Target: an ionisation energy of 4.761 eV, within 0.040 eV. The candidates are 12 films that contain gallium. We run PBEsol calculations in GPAW, one crystal after another.

Earlier calculations cover the band gap of each candidate. The values are collected in this table.

| candidate | crystal structure | film | band gap (eV) |
|---|---|---|---|
| AlGaInAs3(11-20) | P3m1 | 8.2 Å | 1.05 |
| Al4GaSb5(010) | Imm2 | 10.9 Å | 0.45 |
| GaAs(110) | zinc blende | 4.0 Å | 1.53 |
| GaAuTe2(11-20) | R3m | 4.4 Å | 1.47 |
| GaAgAsBr(010) | Cc | 4.2 Å | 2.14 |
| GaAlN2(11-20) | P3m1 | 9.4 Å | 2.37 |
| GaIn2Sb3(010) | Imm2 | 20.3 Å | 0.22 |
| GaInBiSb(11-20) | R3m | 4.5 Å | 0.89 |
| GaTlTe2(101) | I4/mcm | 7.9 Å | 0.81 |
| GaInBAs3(11-20) | P3m1 | 3.9 Å | 1.47 |
| Al2GaIn2As5(010) | Cm | 6.2 Å | 0.32 |
| Al2GaSb3(11-20) | P3m1 | 4.4 Å | 1.28 |

Among films that contain gallium, a larger band gap mostly goes with a higher ionisation energy. This comes from earlier results. It helps us pick the next candidate. Candidate 1 is Al2GaSb3(11-20). It gives 5.062 eV. Since the value is too high, we look for a smaller band gap. GaTlTe2(101) has 0.81 eV. It gives 4.746 eV. The result is close enough to the target. So this crystal is the one we wanted.